### Finding a match for a given Debye temperature in crystals that contain tin

This memo tracks a search over 13 crystals that contain tin. Target Debye temperature: 441.28 K, within 10.00 K. Runs use SevenNet-l3i5 in SevenNet, one crystal at a time.

The candidates and their volume per atom, as found in earlier calculations, are as follows.

```
candidate             volume per atom (Å³)
Sn4TeSe3 (Cmmm)                       28.9
Ca2Hf4ZnSnO12 (Immm)                  12.9
Zr5AuSn3 (P6_3/mcm)                   22.2
Sr2NbSnO6 (P4/mmm)                    13.9
Mg2Ti3SnO10 (Cm)                      12.2
BaZr2SnO6 (Pmm2)                      15.4
Hf2GeSnO8 (P2)                        11.6
Si2Ge11Sn3 (Pm)                       25.5
CuAg5Sn2 (Pmm2)                       18.7
Ni2Cu3AgSn2 (Pm)                      14.7
HfRuSn2O6 (C2/m)                      13.1
ZrSnO3 (R3m)                          15.3
Mg2ZnSnO4 (Cmmm)                      11.7
```

Earlier results for crystals that contain tin show that a larger volume per atom mostly goes with a lower Debye temperature. This guides the choice.

We start with HfRuSn2O6. Result: 357.07 K.

The result is below target. We move to a smaller volume per atom and pick Hf2GeSnO8 (11.6 Å³). Result: 438.46 K.

This is the crystal in question, and the search is done.